For SiP2O7 (P2_1/c), the task is to locate the share of P replaced by As that gives a lattice parameter a of 4.34 Å, with a tolerance of 0.01 Å. The runs are done with PBE in CP2K 2026.2. We cannot choose the setting freely, because runs are possible only at 0, 25, 50, 75 and 100 %.

At 50 %, the starting point, the result is 4.46 Å.
We are above the target, and with only one run the way forward is not clear. At 25 % the value is 4.41 Å.
That step was not large enough, although the direction was correct. At 0 %, further along, the result is 4.35 Å.
With this value inside the tolerance, the search is complete after three runs.